For SiGe2C (P-4m2), the aim is an in-plane stress of 3.8 GPa, within 0.4 GPa. The question is what biaxial strain in the (001) plane gets there, and PBEsol calculations in VASP 6.6.1 answer it. The calculations can only be run at a fixed set of settings: -2, -1, +1 and +2 %.

Starting at -1 %, the calculation gives -2.1 GPa.

It is well established that more stretching needs more tensile stress. Given that the current value is too low, +2 % is the natural next choice, and it yields 3.8 GPa. Close enough: the search is complete.